Finding a crystal with a wanted Debye temperature among crystals of space group I-4m2

Which of 15 crystals of space group I-4m2 has a Debye temperature of 190 K, within 10 K? To find out, I calculated the Debye temperature of the candidates one at a time with PET-MAD-S 1.6 in UPET. The mean atomic mass is already known for every candidate and is listed below:

<table>
<tr><th>candidate</th><th>mean atomic mass (u)</th></tr>
<tr><td>MgZn4S5</td><td>44.6</td></tr>
<tr><td>Zn3Be2Se4S</td><td>56.2</td></tr>
<tr><td>LiLaGa3</td><td>71.0</td></tr>
<tr><td>In2CuBiSe2</td><td>110.0</td></tr>
<tr><td>AlGa4As5</td><td>68.0</td></tr>
<tr><td>AlIn2As2N</td><td>70.1</td></tr>
<tr><td>AlIn2Sb3</td><td>103.7</td></tr>
<tr><td>AlIn2N3</td><td>49.8</td></tr>
<tr><td>Be2Cd3Se4S</td><td>70.3</td></tr>
<tr><td>TiMoN</td><td>52.6</td></tr>
<tr><td>AlGa2As2P</td><td>57.9</td></tr>
<tr><td>AlIn2P3</td><td>58.3</td></tr>
<tr><td>In2CuAsS2</td><td>72.0</td></tr>
<tr><td>Al5As2P3</td><td>37.8</td></tr>
<tr><td>AlIn2As3</td><td>80.2</td></tr>
</table>

Earlier results for crystals of space group I-4m2 show that those with a higher mean atomic mass mostly have a lower Debye temperature. I used this to guide the choice of candidates.

For MgZn4S5, the first candidate, the result was 354 K. Since this exceeds the target, I turned to a crystal with a higher mean atomic mass, namely In2CuAsS2 (72.0 u), and obtained 264 K. That is too high, so I took a crystal with a higher mean atomic mass next: AlIn2As3, with a mean atomic mass of 80.2 u. It gave 272 K. This went against the rule of thumb: with AlIn2As3, the value moved further from the target. Evidently the mean atomic mass is not the only factor, and I continued. To bring the value down, the next crystal needed a higher mean atomic mass. I took AlIn2Sb3, with 103.7 u, and the result was 215 K. To bring the value down, the next crystal needed a higher mean atomic mass. I took In2CuBiSe2, with 110.0 u, and the result was 187 K. This result, 187 K for In2CuBiSe2, is within the tolerance, so the search ended after five runs.